## Finding the biaxial strain in the (001) plane at which Ba2TiSnO6 (Fm-3m) reaches a target minimum direct gap

At what biaxial strain in the (001) plane does Ba2TiSnO6 (Fm-3m) reach a minimum direct gap of 3.189 eV, within 0.008 eV? Calculations with PBEsol in VASP 6.6.1 can answer that, as follows. Of all the settings one might want, only -2.25, -1.5, -0.75 and 0 % can actually be computed.

Starting at 0 %, the calculation gives 3.033 eV. The first run used a setting at one end of the range, and its value came out too low. That leaves only the settings on one side, so the next run uses -0.75 %. It gives 3.104 eV. Fitting a straight line to the last two runs gives roughly -1.65 %. Taking the nearest available setting, -1.5 %, the result is 3.173 eV. The direction was right, but the step was too short. At -2.25 % the result is 3.213 eV. No setting hits the target. The target of 3.189 eV lies between the results for -2.25 % and -1.5 %, which are neighbouring settings, but neither result is within tolerance. The closest is -1.5 %, with 3.173 eV. A straight line between the two results reaches the target at about -1.80 %.